Among 11 crystals that contain selenium, the search is for one with a volume per atom of 32.45 Å³ within 0.30 Å³, using rev-vdW-DF2 calculations in CP2K, one candidate at a time. The following table gives the mean atomic mass of each candidate, which is already known.

```
candidate,structure,mean atomic mass (u)
CdPb4Te4Se,R3m,153.06
Sn2SeS,Amm2,87.11
TiSnSe4,C2/m,80.41
SnSeS,C2/m,76.58
SnPbTeSe,P4/mmm,133.12
Mg3PbSe4,P-43m,74.50
TaMoSe2S2,P3m1,83.16
Cd4Se3S,P-43m,89.83
TlSe,I4/mcm,141.68
Cd2Hg2SeS3,P3m1,100.14
LiZnPSe4,I-4,59.88
```

Earlier results for crystals that contain selenium show that those with a higher mean atomic mass mostly have a larger volume per atom, and this guides the choice.

Starting with SnSeS, the calculation gives 25.13 Å³.

This is too low, so a crystal with a higher mean atomic mass is next: SnPbTeSe, with 133.12 u. It gives 32.27 Å³.

Its value matches the target of 32.45 Å³ within the tolerance, so the search ends here.